We have 11 crystals that contain hafnium. We want one whose formation energy is −1.1719 eV/atom, give or take 0.1000 eV/atom. Candidates are calculated one by one with PBEsol in Quantum ESPRESSO. For each candidate we already have the mean atomic mass:

| candidate | structure | mean atomic mass (u) |
|---|---|---|
| HfW2Si3Ge3 | I4mm | 94.26 |
| ScHf5FeSb2 | Amm2 | 137.42 |
| Hf2Ru3N5 | I4/mmm | 73.02 |
| Hf2NiPtSn2 | R3m | 141.36 |
| Hf3TiN4 | P4/mmm | 79.92 |
| HfVS4 | P-4m2 | 59.61 |
| HfW5N6 | C2/m | 98.48 |
| Mg4Hf2SiGeN8 | P1 | 41.69 |
| BaSrHf2O6 | I-42m | 67.79 |
| Hf2SiGe | Pmmm | 114.42 |
| HfTi2NbO8 | Cm | 41.26 |

Among crystals that contain hafnium, a higher mean atomic mass mostly goes with a higher formation energy. We use this to choose the next candidate. We begin with Hf2SiGe. It gives −0.5294 eV/atom. A lower mean atomic mass should bring the value down. So we try HfW2Si3Ge3, at 94.26 u. The result is −0.2821 eV/atom. Against the rule of thumb, HfW2Si3Ge3 takes us further from the target. The mean atomic mass is clearly not the only factor. We keep going. A lower mean atomic mass should bring the value down. So we try Hf2Ru3N5, at 73.02 u. The result is −0.4777 eV/atom. Too high. The next candidate should have a lower mean atomic mass. We take HfVS4 (59.61 u), which gives −0.9204 eV/atom. The last two results, joined by a straight line, point to a mean atomic mass of roughly 51.99 u. Next: Mg4Hf2SiGeN8 (41.69 u), result −1.1266 eV/atom. This crystal meets the target of −1.1719 eV/atom. The search is complete.